## Finding a target work function among sheets that contain tellurium

Among 10 sheets that contain tellurium, we want one whose work function is 4.99 eV, within 0.02 eV. The work function comes from PBE+D3(BJ) calculations in Quantum ESPRESSO, one crystal at a time. Earlier calculations provide one more number per candidate, the mean nearest-neighbour distance. See the table.

```
candidate                  form  mean nearest-neighbour distance (Å)
Ge2P2Te      parallel, P over P                               2.3786
LaTe3              single layer                               3.1721
CuTe                   4 layers                               2.5972
As2TeC2            single layer                               2.0877
SnTe2      parallel, Te over Te                               2.9540
B2TeS2             single layer                               2.0515
In3Te4             single layer                               2.9353
SiTe2                  3 layers                               2.7121
InSbTe3            single layer                               2.9741
In2Te3                 2 layers                               2.9347
```

Earlier results for sheets that contain tellurium show a pattern. Those with a larger mean nearest-neighbour distance mostly have a larger work function. This guides our choice.

1. The first candidate is In3Te4. The calculation gives 4.92 eV.
2. This falls short. We try InSbTe3, with a larger mean nearest-neighbour distance of 2.9741 Å. It gives 4.93 eV.
3. The value is below the target. So the next crystal should have a larger mean nearest-neighbour distance. LaTe3 has 3.1721 Å, and it gives 4.97 eV.

This is the crystal we were looking for.